**Setting the density of ZnCd2Hg2Te5 (R3m) by means of the biaxial strain in the (0001) plane**

To find the biaxial strain in the (0001) plane that gives ZnCd2Hg2Te5 (R3m) a density of 6.16 g/cm³ within 0.01 g/cm³, I ran a series of MACE-MPA-0 calculations with MACE. I could run the calculations only at the following settings: -0.75, 0, +0.75 and +1.5 %.

The starting point was 0 %, where the value came out as 6.22 g/cm³. The last result was too high, and because stretching a crystal usually lowers its density, the following run used +1.5 %. It returned 6.10 g/cm³. A linear estimate from the last two results puts the target near +0.75 %. I used the closest available setting, +0.75 %, which gave 6.16 g/cm³. Since this value lies within the tolerance, no further runs were needed, and the search took three runs in total.